At which strain along [100] under uniaxial stress does the transverse strain of Mg3ZnO4 (Imm2) come to 0.4 %, within 0.1 %? The following runs with MACE-MPA-0 in MACE settle this. The workflow can run calculations only at -2, -1, +1 and +2 %.

A first run at -2 % yields 0.8 %. The next run uses -1 %. It was chosen because the value so far is too high and because a crystal that is stretched in one direction usually shrinks across it. The result is 0.4 %. That is close enough to 0.4 % to fall within the tolerance, and the search stops after two runs.